This workflow searches 9 crystals of space group P-3m1 for one whose mean nearest-neighbour distance equals 2.820 Å to within 0.010 Å, calculating candidates one after another with rev-vdW-DF2 in VASP 6.6.1. The mean atomic mass of every candidate is already known and is listed in the table below.

| candidate | mean atomic mass (u) |
|---|---|
| Hf2TiSe6 | 98 |
| GeH | 37 |
| Al2Ge2S5 | 40 |
| TiPdTe4 | 111 |
| W2Te3S | 130 |
| HfTiTe4 | 123 |
| Ga4GeTe7 | 104 |
| GaInSe2 | 86 |
| WMoTe4 | 132 |

For crystals of space group P-3m1, a higher mean atomic mass has mostly been found together with a larger mean nearest-neighbour distance in earlier results. The search uses this to decide which candidate to calculate next.

Beginning with GaInSe2, the workflow obtains a mean nearest-neighbour distance of 2.582 Å.

The result falls short of the target, so the search moves to TiPdTe4, whose mean atomic mass of 111 u is higher. It gives 2.741 Å.

The linear estimate from the last two results is a mean atomic mass of about 123 u. Among those left, HfTiTe4 lies closest (123 u) and gives 2.826 Å.

Since the result lies within the tolerance around the target of 2.820 Å, this crystal is the one sought, and the search is complete.